**Screening of crystals of four elements for a prescribed effective hole mass**

From 15 crystals of four elements, a crystal with an effective hole mass of 0.427 mₑ, within 0.070 mₑ, is to be found. Candidates are calculated singly with PBE in the unnamed plane-wave code. Values of band gap already calculated for the candidates are collected in the following table.

| candidate | band gap (eV) |
|---|---|
| Hf2SnPbO6 (Amm2) | 2.3 |
| Y2ScInN4 (I4/mmm) | 0.5 |
| Ba2NaTa3O10 (P4/mmm) | 2.2 |
| MgGeSn2O6 (R3) | 1.9 |
| Al3Ga2As2P3 (Cm) | 1.6 |
| Li4Zn4As3P (P-43m) | 0.8 |
| KZr2BiO6 (C2/m) | 3.0 |
| Si14Ge4SnC (P1) | 0.4 |
| Mg2ZnCdS4 (Pm) | 2.2 |
| Tl3AsSe2S (Cm) | 0.9 |
| LaYSc2O6 (P4/mmm) | 2.6 |
| SiGe2SnO8 (P1) | 3.0 |
| NbAu3SeS3 (R3m) | 0.4 |
| MgCd2Se2S (I-4m2) | 1.3 |
| Mg2Zn3Te3Se2 (R3m) | 0.7 |

Earlier results for crystals of four elements show that those with a larger band gap mostly have a larger effective hole mass. This is used to guide the choice of candidates.

For Hf2SnPbO6, the first candidate, the effective hole mass comes out as 0.627 mₑ.

The result is too high. Ba2NaTa3O10, whose band gap is smaller at 2.2 eV, follows and gives 1.676 mₑ.

The result for Ba2NaTa3O10 moved away from the target, against the rule of thumb, so the band gap is not all that counts. The search is continued. Since the value is too high, Tl3AsSe2S is calculated next for its smaller band gap of 0.9 eV. The result is 0.457 mₑ.

With three runs made in total, this crystal is identified as the one sought.